**Finding the share of Zn replaced by Cd that gives ZnCo2Si (P4/mmm) a chosen density of states near the Fermi level**

Calculations with r2SCAN in the unnamed plane-wave code are used to find the share of Zn replaced by Cd at which ZnCo2Si (P4/mmm) has a density of states near the Fermi level of 0.535 states/eV per atom, to within 0.008 states/eV per atom. The choice is limited to 0, 33.3, 66.7 and 100 %, because runs were possible only at these settings.

We start at 33.3 %, which gives 0.510 states/eV per atom. Too low so far, and with only one run the direction is not known. A second run at 66.7 % gives 0.549 states/eV per atom. The target of 0.535 states/eV per atom lies between the results for 33.3 % and 66.7 %, which are neighbours among the available settings. Neither result is within the tolerance, so the search found no matching setting. The nearest is 66.7 % at 0.549 states/eV per atom, and linear interpolation puts the target at about 55 %.